# Matching a required formation energy within a set of crystals of space group P3

A formation energy of −2.722 eV/atom, with a tolerance of 0.060 eV/atom, is to be found among 9 crystals of space group P3. Each candidate is calculated separately with PBE+U in VASP 6.6.1. Values of volume per atom known from earlier calculations are listed below for each candidate:

| candidate | volume per atom (Å³) |
|---|---|
| Na11Mn2Tl3O9 | 17.6 |
| Sm3Cr5GeO14 | 12.9 |
| Na11Mn2Ag3O9 | 15.0 |
| Li14MnCoO9 | 9.5 |
| K3Na11Co2O9 | 15.9 |
| Tl14Fe2O9 | 23.6 |
| Na11Fe2Ag3O9 | 17.4 |
| Y3Cr5GeO14 | 12.4 |
| Nd3Fe5GeO14 | 13.2 |

For crystals of space group P3, earlier results show that a larger volume per atom mostly goes with a higher formation energy. This was used to guide the choice.

Nd3Fe5GeO14 was calculated first and gives −2.458 eV/atom. As the result is above the target, Y3Cr5GeO14 was chosen next for its smaller volume per atom (12.4 Å³). This gives −2.706 eV/atom. This crystal meets the tolerance and is the one that was looked for.